Among 13 crystals of three elements, which one reaches an estimated Vickers hardness of 3.9 GPa within 0.5 GPa? PET-OMAD-S calculations in UPET test one candidate at a time. Earlier calculations give the formation energy of each candidate:

| candidate | structure | formation energy (eV/atom) |
|---|---|---|
| Al2GaN3 | P3m1 | -1.182 |
| Si8GeC7 | Pm | -0.050 |
| Al3SbAs2 | Imm2 | -0.311 |
| Al3Sb2As | I-4m2 | -0.200 |
| Si5Ge4Sn | R3m | 0.051 |
| Ga2PN | P-4m2 | -0.293 |
| Ga3SbP2 | I-4m2 | -0.261 |
| InBAs2 | R3m | 0.255 |
| Al3InSb4 | P-43m | -0.101 |
| SiSn8C | Imm2 | 0.357 |
| Al2PN | P-4m2 | -0.762 |
| Ga3In2N5 | R3m | -0.299 |
| Al2AsP | R3m | -0.493 |

The search is guided by a trend seen in earlier results for crystals of three elements: where the formation energy is higher, the estimated Vickers hardness is mostly lower.

First comes Ga3SbP2. Its estimated Vickers hardness is 5.4 GPa.

The result is too high. A crystal with a higher formation energy follows, Al3Sb2As at -0.200 eV/atom, and gives 4.5 GPa.

To lower the result, a crystal with a higher formation energy is taken: Al3InSb4 (-0.101 eV/atom). Its result is 4.0 GPa.

This crystal meets the target of 3.9 GPa within the tolerance and is the one that was looked for.